The band gap of Zr2Se3S3 (single layer) as a function of biaxial strain in its plane, with a search for a target value

Here I determine, with LDA calculations in VASP, the biaxial strain in its plane at which Zr2Se3S3 (single layer) has a band gap of 0.484 eV within 0.030 eV. My calculations cover -2, 0, +1 and +2 % and nothing else.

My first run is at -2 % and yields 0.000 eV. The first run uses the setting at one end of the range and gives a value that is too low. Only settings on one side remain, so +1 % comes next. It gives 0.480 eV. It meets the target of 0.484 eV within the tolerance, so I made no further runs.